## Target band gap for Mo2Te3Se (P3m1), varying the biaxial strain in the (0001) plane

Goal: find the biaxial strain in the (0001) plane at which the band gap of Mo2Te3Se (P3m1) reaches 0.595 eV, within 0.008 eV. Calculations with LDA in PySCF 2.15.1 answer this. Geometries come from an earlier relaxation with rev-vdW-DF2. Runs are possible only at -1, -0.5, 0, +0.5 and +1 %.

First run at +1 % gives 0.474 eV. Since the first run was at the end of the range and already came out too low, the search can move in one direction only. 0 % gives 0.576 eV.

Right direction, but too short a step. Going further, to −0.5 %, gives 0.599 eV. Target reached within the tolerance after three runs, so no further runs are needed. Interpolated between runs, the point of exactly 0.595 eV lies near −0.413 %.